We want to find the biaxial strain in the (001) plane at which In8AsP7 (Fmm2) has a density of 4.924 g/cm³, allowing 0.006 g/cm³ either way. Each run is a calculation with PBEsol in Quantum ESPRESSO. Runs are available at -1, 0, +1 and +2 % and at no other settings.

To begin, we try 0 %. The result is 4.877 g/cm³. It helps to recall that stretching a crystal usually lowers its density. With the value too low, this points us toward -1 %, which gives 4.922 g/cm³. That result is close enough to 4.924 g/cm³, and we can stop.